# Reaching a target mean nearest-neighbour distance in Ge (diamond) by adjusting the biaxial strain in the (111) plane

We want to find the biaxial strain in the (111) plane at which Ge (diamond) has a mean nearest-neighbour distance of 2.462 Å, give or take 0.002 Å. To find it, we run PET-OMat-S calculations in UPET 0.3.1. The available settings are limited to -2, -1, 0, +1 and +2 %.

The first calculation is done at 0 %. It comes out at 2.497 Å. Our current value is too high, and stretching a crystal usually moves its atoms apart. The search therefore moves to -1 %, which gives 2.480 Å. A straight line through the last two runs reaches the target at about -2.1 %. The nearest setting available is -2 %, which gives 2.463 Å. That is within the tolerance, so the search ends here.